The task is to find which of 13 crystals of space group R3m comes to a mean nearest-neighbour distance of 2.6534 Å, allowing 0.0300 Å. The candidates are calculated with PBEsol in VASP, one at a time.

Before the search starts, the mean atomic mass of each candidate is known. The values are given below.

| candidate | mean atomic mass (u) |
|---|---|
| ZnAlAsS | 49.84 |
| Zr2Nb2MoN5 | 53.42 |
| In5Sb3P2 | 100.13 |
| ZnSiSbAs | 72.54 |
| GeSnC12 | 23.96 |
| Rb2TeI3Cl3 | 87.29 |
| Ta3NbC3 | 95.97 |
| AlSiP | 28.68 |
| In5Sb3N2 | 96.74 |
| Cd2Hg3Te2Se3 | 131.87 |
| Be3CdSe3S | 51.05 |
| ZnGaAsS | 60.52 |
| InCuO2 | 52.59 |

For crystals of space group R3m, previous calculations suggest that a higher mean atomic mass usually goes together with a larger mean nearest-neighbour distance. The search made use of this trend. The search starts with ZnSiSbAs, which gives 2.4235 Å. The result lies below the target, so Ta3NbC3 is tried next, as its mean atomic mass is higher (95.97 u). It gives 2.1829 Å. Here the rule of thumb fails, because the result for Ta3NbC3 moved away from the target. The mean atomic mass alone does not decide the outcome, so the search continues. Since the result is below the target, a crystal with a higher mean atomic mass is chosen next. This is Cd2Hg3Te2Se3, whose mean atomic mass is 131.87 u, and it gives 2.6944 Å. This is too high, so the next candidate has a lower mean atomic mass: In5Sb3P2, with 100.13 u. It gives 2.6703 Å. With this value inside the tolerance, this crystal is the one that was looked for.